The question here is at which pressure the lattice parameter b of MgHgH3F (Amm2) reaches 6.3761 Å, within 0.0200 Å. We'll answer it with PBE calculations in the unnamed plane-wave code. We can only run it at 0, 2, 4 and 8 GPa, so those are the settings to pick from.

At 0 GPa, the result is 6.6100 Å.
So far the result is too high. The physics helps here: pressure usually shortens the lattice parameters. Following that, we pick 2 GPa, which comes out at 6.4881 Å.
The linear estimate from the last two runs puts the target at about 3.8 GPa. At 4 GPa, the nearest option, we get 6.3803 Å.
So we're within the tolerance, and that ends the search.